# The band gap of WMo3O12 (Pm) as a function of strain along [100] under uniaxial stress

We seek the strain along [100] under uniaxial stress that brings the band gap of WMo3O12 (Pm) to 1.625 eV. The tolerance is 0.030 eV. Calculations use vdW-DF-cx in SIESTA. The crystal structures were relaxed with rVV10 beforehand. Calculations are available only at -1.5, -0.75, 0, +0.75 and +1.5 %.

Run one uses -1.5 % and gives 0.997 eV. The search began at an end of the available settings. That result falls short of the target. The next candidate is 0 %, on the only side left. It yields 1.318 eV. The last two runs suggest, by a straight line, about +1.43 %. The closest setting we can use is +1.5 %. It yields 1.605 eV. The target is reached within the tolerance. In total, three runs were made.